# Finding the right pressure for the band gap of H5C9SClO (P-1)

For H5C9SClO (P-1), we want a band gap of 1.144 eV (within 0.010 eV) and ask which pressure gives it. Calculations with LDA in CP2K were used to find out. The geometries were relaxed first, using r2SCAN+D3(BJ), and then kept fixed for these calculations. Only the settings 0, 2, 4 and 8 GPa were possible for the runs.

The first run, at 0 GPa, gives 1.233 eV.

The value from the first run, at the extreme setting, was too high. With only one direction left to go, we moved on to 4 GPa. This run gave 1.078 eV.

A linear estimate based on the last two runs gives about 2.3 GPa. We ran 2 GPa, as close to that as possible, and obtained 1.141 eV.

That is within the tolerance, so the search stops here.